**Finding the biaxial strain in the (001) plane at which Zn3Cd2TeSe4 (Imm2) has the desired density**

This search concerns Zn3Cd2TeSe4 (Imm2): which biaxial strain in the (001) plane brings its density to 5.19 g/cm³, within 0.01 g/cm³? Each run is a calculation with PBE in VASP. Runs may be made at -3, -1.5, 0, +1.5 and +3 %. No other settings are possible.

Starting at 0 %, the result is 5.29 g/cm³. It is known that stretching a crystal usually lowers its density. With the current value too high, this points to +3 % as the next setting, which gives 5.18 g/cm³. This value meets the tolerance, and no further runs are needed. For exactly 5.19 g/cm³, interpolation between the runs gives a setting of about +2.73 %.